# A screen of crystals that contain zinc by Fermi velocity

To find a crystal with a Fermi velocity of 3.661 ×10⁵ m/s within 0.400 ×10⁵ m/s among 10 crystals that contain zinc, candidates are calculated one after another with WC in GPAW. The crystal structures had been relaxed beforehand with PBEsol. The mean atomic mass of each candidate is already known and listed below.

```
candidate          mean atomic mass (u)
ZnHgTeS (P4/mmm)                    106
Zn2AgAu (Heusler)                   109
TiZn3 (Fm-3m)                        61
MnZnTe2 (P-3m1)                      94
Zn2Au (I4/mmm)                      109
MnZn (CsCl type)                     60
ZnCu (CsCl type)                     64
VZn3 (Cu3Au type)                    62
MnZnTe2 (R-3m)                       94
Zn2AsI (R-3m)                        83
```

The choice is guided by earlier results for crystals that contain zinc: in these, a higher mean atomic mass mostly comes with a higher Fermi velocity.

For Zn2AsI, the first candidate, the result is 6.691 ×10⁵ m/s. The next candidate, ZnCu, has a lower mean atomic mass of 64 u, chosen because the last result was too high. Its result is 13.193 ×10⁵ m/s. With ZnCu, the result moved the wrong way, a sign that the mean atomic mass does not determine everything. The search proceeds nonetheless. With the result above the target, the search moves to a lower mean atomic mass and takes MnZn (60 u), which gives 2.819 ×10⁵ m/s. Joining the last two points by a straight line gives about 60 u as the mean atomic mass for the target. Among those left, TiZn3 at 61 u is nearest, with a result of 3.563 ×10⁵ m/s. The search therefore ends here, with this crystal as the one sought.